Candidates among crystals that contain nickel for a set maximum zone-centre phonon frequency without LO shift

Which of 13 crystals that contain nickel has a maximum zone-centre phonon frequency without LO shift of 202.82 cm⁻¹, within 9.00 cm⁻¹? The maximum zone-centre phonon frequency without LO shift is calculated for one candidate at a time with PET-OMat-S in UPET. Known mean nearest-neighbour distances from earlier calculations, one per candidate:

<table>
<tr><th>candidate</th><th>structure</th><th>mean nearest-neighbour distance (Å)</th></tr>
<tr><td>NiRuGe2</td><td>Pmc2_1</td><td>2.414</td></tr>
<tr><td>TiNi6Si3Ge3</td><td>P-6m2</td><td>2.422</td></tr>
<tr><td>NiMoSi2</td><td>P2_1</td><td>2.385</td></tr>
<tr><td>Al6Ni2PtRh3</td><td>P4mm</td><td>2.562</td></tr>
<tr><td>Ni4Pd3Si</td><td>Pm</td><td>2.428</td></tr>
<tr><td>NiCuSn3</td><td>P3m1</td><td>2.695</td></tr>
<tr><td>CaCoNiSn2</td><td>I-4m2</td><td>2.693</td></tr>
<tr><td>CoNi7Si4</td><td>P-3m1</td><td>2.331</td></tr>
<tr><td>NiPd</td><td>CsCl type</td><td>2.577</td></tr>
<tr><td>TiTaNb2Ni8</td><td>R3m</td><td>2.502</td></tr>
<tr><td>Ti2NiPdSi2</td><td>P2_1/m</td><td>2.424</td></tr>
<tr><td>NiB</td><td>NiAs type</td><td>1.918</td></tr>
<tr><td>NiIr5</td><td>P-6m2</td><td>2.660</td></tr>
</table>

Earlier results for crystals that contain nickel show that those with a larger mean nearest-neighbour distance mostly have a lower maximum zone-centre phonon frequency without LO shift. This guides the choice.

The first calculation, for NiMoSi2, gives a maximum zone-centre phonon frequency without LO shift of 423.24 cm⁻¹.

The result lies above the target. A crystal with a larger mean nearest-neighbour distance comes next, NiPd (2.577 Å), and gives 209.05 cm⁻¹.

This is the crystal the search was looking for. It took two runs.